Screening crystals that contain phosphorus by volume per atom

Using LDA in VASP 6.6.1, I calculate the volume per atom of 12 crystals that contain phosphorus one at a time until one gives 21.0 Å³ within 0.6 Å³.

Each candidate's mean atomic mass is known beforehand and appears below.

```
candidate    structure  mean atomic mass (u)
LiPSe2              Cm                  49.0
Al4B4AsP3N4      P-6m2                  23.4
In4Sb2AsP        I-42m                 101.1
OsP2              Pnnm                  84.1
Ga2InP3           Imm2                  57.9
AlIn3P4             Cm                  61.9
AlIn3Sb3P          R3m                  96.0
Al2BAsP2          P3m1                  33.6
AlGa4As3P2         R3m                  59.3
Al3Ga3Sb5P        P3m1                  77.5
Cs4VTlP4          I222                  91.1
B4SbP3           P-43m                  32.2
```

In earlier results for crystals that contain phosphorus, the volume per atom mostly rises with the mean atomic mass, so a higher mean atomic mass points to a larger volume per atom. I picked candidates on that basis.

I start with LiPSe2, whose volume per atom comes out at 18.6 Å³.

To bring the value up, I pick Ga2InP3, with a higher mean atomic mass (57.9 u), and get 21.2 Å³.

This crystal meets the target of 21.0 Å³, which ends the search.